**How the biaxial strain in the (100) plane controls the volume per atom of AlGa5N6 (Cm)**

We want to know the biaxial strain in the (100) plane for which the volume per atom of AlGa5N6 (Cm) comes to 12.3 Å³ within 0.1 Å³. Calculations with PBE, carried out in VASP, will tell us. The set of possible settings is fixed: runs can be made at 0, +1.5, +3 and +4.5 %, but not at any other value.

At +1.5 %, where we start, the calculation gives 11.8 Å³. Our current result is too low, and we know that stretching a crystal usually gives it more volume. This tells us which side of the range to search, and the next run, with +4.5 %, gives 12.3 Å³. That is close enough to the target of 12.3 Å³, and the search stops after two runs.